Screening crystals of space group R-3m that contain oxygen by transverse speed of sound

Calculations with PET-OMAD-S in UPET search 17 crystals of space group R-3m that contain oxygen for a transverse speed of sound of 2.98 km/s, within 0.10 km/s, one candidate at a time.

The known mean atomic mass of the candidates is collected in the following table.

```
candidate,mean atomic mass (u)
WMoO6,47.0
KLaO2,52.5
NaScO2,25.0
PdIrO2,82.7
BaHgO2,92.5
LiRhO2,35.5
Zn2GaIn3O8,48.1
NaLaO2,48.5
CoPtO2,71.5
GaIn3Cd2O8,54.8
Mg3ZnSn2O8,36.0
MgGeO2,32.2
LuOF,70.0
InCuO2,52.6
Co4CuPt3O8,63.3
MgZnO2,30.4
Ba2CuIO2,82.9
```

The choice follows a trend from earlier results for crystals of space group R-3m that contain oxygen: those with a higher mean atomic mass mostly have a lower transverse speed of sound.

First in line is PdIrO2, with a calculated transverse speed of sound of 2.11 km/s. Since the value is too low, the search moves to LuOF, whose mean atomic mass is lower at 70.0 u. Its result is 3.28 km/s. A linear estimate calls for a mean atomic mass of about 73.3 u. The nearest candidate still untried is CoPtO2, at 71.5 u, and its result is 2.97 km/s. With this result, the search has found the crystal it looks for.